Which of 16 crystals that contain tungsten has a mean nearest-neighbour distance of 2.355 Å, within 0.030 Å? The mean nearest-neighbour distance is calculated with PBE in SIESTA for one candidate at a time.

Each candidate's mean atomic mass is known in advance and appears in the following table.

| candidate | mean atomic mass (u) |
|---|---|
| WMo2O9 (P-3m1) | 43.3 |
| ZrWO5 (I4mm) | 50.7 |
| WN (P6_3mc) | 98.9 |
| WSe3 (P4/nmm) | 105.2 |
| Ir2WMoO8 (Pmmm) | 66.0 |
| W2Mo3 (Fmmm) | 131.1 |
| TiW2Si5Ge (I4mm) | 69.8 |
| W3Mo3B2P2 (Amm2) | 92.3 |
| IrWO4 (P-42_1m) | 73.3 |
| Ta5WN6 (C2/m) | 97.7 |
| Cr2WMoN4 (P-3m1) | 55.0 |
| LiNbWO6 (R3) | 42.2 |
| CoNiW2 (P4/mmm) | 121.3 |
| AgWO3 (cubic perovskite) | 67.9 |
| TiAlW4 (Cmme) | 135.0 |
| Nb2WCN2 (P-6m2) | 68.3 |

Among crystals that contain tungsten, a higher mean atomic mass mostly goes with a larger mean nearest-neighbour distance, according to earlier results. The search makes use of this.

For W3Mo3B2P2, the first candidate, the calculation gives 2.273 Å. To raise the value, the next candidate is WN, with a higher mean atomic mass of 98.9 u. Its result is 2.174 Å. The result for WN moved away from the target, against the rule of thumb, so the mean atomic mass does not account for everything. The search continues. Because the result is too low, CoNiW2 is calculated next. Its mean atomic mass of 121.3 u is higher, and it yields 2.612 Å. A straight line through the last two results places the target at a mean atomic mass of about 108.2 u. Of the remaining candidates, WSe3 comes closest with 105.2 u, and it gives 2.365 Å. This crystal matches the target 2.355 Å, so the search stops here after four runs.